The mean nearest-neighbour distance of KNbO3 (cubic perovskite) is to be brought to 2.167 Å, within 0.001 Å, by choice of the biaxial strain in the (001) plane. Runs at several settings are calculated with PET-MAD-S 1.6+D3(BJ) in UPET 0.3.1. Runs can be performed at the following settings only: 0, +1, +2 and +3 %.

A starting run at 0 % yields 2.160 Å. Because stretching a crystal usually moves its atoms apart, a value that is too low indicates on which side the next setting should lie. The setting +2 % was taken and yielded 2.173 Å. The linear estimate from the last two runs is about +1.1 %. At +1 %, the closest setting available, 2.166 Å is obtained. The target of 2.167 Å is reached within the tolerance. No further settings were tried.